### Pressure and the mean nearest-neighbour distance of AlBP2 (P-4m2)

Question: at which pressure does the mean nearest-neighbour distance of AlBP2 (P-4m2) reach 2.077 Å, within 0.005 Å? Calculations with PBE+D3(BJ) in CP2K 2026.2 answer it. Runs can be made only at 0, 5, 10, 15 and 20 GPa. Settings in between cannot be run.

At 0 GPa, the first run gives 2.106 Å.

Because pressure usually brings the atoms closer together and the current value is too high, the next setting to try is 5 GPa. This yields 2.077 Å. The target was 2.077 Å. This result is within the tolerance, so the search ends.